Which of 9 crystals of space group R-3m that contain silicon has an elastic constant C33 of 326.7 GPa, within 20.0 GPa? To find out, we calculate the elastic constant C33 with MACE-MPA-0 in MACE, one candidate at a time.

Before starting, it helps to look at the formation energy of the candidates, which earlier calculations have already provided.

| candidate | formation energy (eV/atom) |
|---|---|
| MoSiN2 | -0.36 |
| Co4NiSi10 | -0.47 |
| TaVSi2 | -0.07 |
| Ni3PtSi8 | -0.35 |
| TiTaSi2 | -0.30 |
| FeNiSi4 | -0.35 |
| HfNiSi4 | -0.34 |
| TiNiSi4 | -0.34 |
| TiSi5N8 | -0.98 |

Among crystals of space group R-3m that contain silicon, earlier results show that the elastic constant C33 is mostly lower when the formation energy is higher. This guided which candidate we tried. Our first choice is TiTaSi2, with a calculated elastic constant C33 of 185.7 GPa. Since we are below the target, we look for a lower formation energy. For Co4NiSi10 it is -0.47 eV/atom, and the result is 328.0 GPa. So this is the crystal that was sought, and the search ends at this point.